A target minimum direct gap: choosing among crystals that contain aluminium

The task: among 17 crystals that contain aluminium, find one with a minimum direct gap of 3.1 eV, within 0.1 eV. Each candidate takes a PW91 calculation in PySCF, run one after another. All structures had first been relaxed with a separate method, PBE. The mean atomic mass of every candidate is already known:

| candidate | structure | mean atomic mass (u) |
|---|---|---|
| ScAlN2 | P3m1 | 24.99 |
| AlSb | zinc blende | 74.37 |
| AlAs | zinc blende | 50.95 |
| Al2In2SbAs2P | Pmm2 | 73.27 |
| Al2InP3 | P3m1 | 43.62 |
| LaAl2BiO6 | P4/mmm | 49.78 |
| AlGa5N6 | P3m1 | 38.30 |
| ScAlN2 | P4/mmm | 24.99 |
| AlInAs2 | P-4m2 | 72.91 |
| AlGa5P6 | P3m1 | 46.79 |
| Al2InSb3 | P3m1 | 89.01 |
| Al2InP3 | Pmm2 | 43.62 |
| Al2AsP | P3m1 | 39.96 |
| RbKAl2Ge2O8 | P3 | 32.27 |
| GaAlN2 | P4/mmm | 31.18 |
| Al2InAs3 | P3m1 | 65.59 |
| LaLuAl2O6 | P4/mmm | 46.38 |

Earlier results for crystals that contain aluminium show that those with a higher mean atomic mass mostly have a smaller minimum direct gap. We use this to guide the choice. We start with Al2InAs3. Its minimum direct gap comes out as 0.7 eV. That is too low, so the next crystal should have a lower mean atomic mass: ScAlN2 (P3m1), with 24.99 u. It gives 3.2 eV. That is close enough to the target of 3.1 eV, so this crystal is the answer.